Finding a crystal with a given effective hole mass among crystals that contain bismuth

The goal is an effective hole mass of 2.347 mₑ, within 0.080 mₑ, among 9 crystals that contain bismuth. Each candidate is calculated in turn, using r2SCAN in VASP 6.6.1.

Below, each candidate is listed with its band gap from earlier calculations.

<table>
<tr><th>candidate</th><th>band gap (eV)</th></tr>
<tr><td>NaBiSO (I4_1md)</td><td>0.61</td></tr>
<tr><td>K2SnBiAsS6 (P3)</td><td>1.47</td></tr>
<tr><td>RbBiF4 (R-3m)</td><td>5.22</td></tr>
<tr><td>Li6BiSb (P4/mmm)</td><td>0.81</td></tr>
<tr><td>Ba4BiPS (I4mm)</td><td>0.86</td></tr>
<tr><td>ScAu2BiO4 (P-3m1)</td><td>1.47</td></tr>
<tr><td>Bi2Se3 (Pnma)</td><td>1.27</td></tr>
<tr><td>Ca2Mg4Bi3As (P3m1)</td><td>1.03</td></tr>
<tr><td>LaPb2BiO6 (R-3)</td><td>2.05</td></tr>
</table>

Earlier results for crystals that contain bismuth show that those with a larger band gap mostly have a larger effective hole mass. This guides the choice of candidates.

First up is Ba4BiPS: 0.712 mₑ. Since the result falls short, the next pick has a larger band gap: LaPb2BiO6 at 2.05 eV, yielding 2.309 mₑ. With this result, the crystal that was looked for is found after two runs.